Question: which of 9 crystals that contain oxygen has a minimum direct gap of 4.0 eV, within 0.1 eV? The minimum direct gap is calculated for one candidate at a time with PBE in CP2K.

Known values of the formation energy, from earlier calculations, are as follows.

\begin{tabular}{lr}
\hline
candidate & formation energy (eV/atom) \\
\hline
Nb2O5 (Pmm2) & -2.544 \\
BaSiO3 (Amm2) & -2.629 \\
ZrHf2Pb3O9 (Amm2) & -2.575 \\
HfTi2SnO8 (P2) & -2.735 \\
TaAsP4O10 (Pc) & -1.633 \\
YAlO3 (P6\_3/mmc) & -3.250 \\
YTaSi2O8 (I-4m2) & -2.939 \\
MgSi2SnO7 (C2) & -2.360 \\
TiGeN2O (Cc) & -1.139 \\
\hline
\end{tabular}

As earlier results for crystals that contain oxygen show, a higher formation energy usually means a smaller minimum direct gap. Candidates are chosen with this in mind.

Starting with BaSiO3 gives a minimum direct gap of 3.2 eV. The value is below target. A lower formation energy should help, so YTaSi2O8 (formation energy -2.939 eV/atom) was run next and gives 3.5 eV. Too low. Moving to a lower formation energy, the next candidate is YAlO3 (-3.250 eV/atom), which gives 4.0 eV. Target of 4.0 eV met. This crystal is the one the search was after.